For SnSiO4 (P2), the biaxial strain in the (100) plane is varied until the strain normal to the plane comes to −1.48 % within 0.20 %. Runs use VASP 6.6.1 with PBEsol. The available settings are -2.4, -1.2, +1.2 and +2.4 %. Runs at other settings are not possible.

Run 1 at −2.4 %: 1.68 %. With the value too high, the search moves toward +1.2 % because a crystal that is stretched in a plane usually gets thinner across it. That run gives −0.82 %. The last two runs give a linear estimate of about +2.2 %, so the next run is at +2.4 %, the nearest available setting. It gives −1.62 %. The result lies within the tolerance of the target, and the search stops after three runs.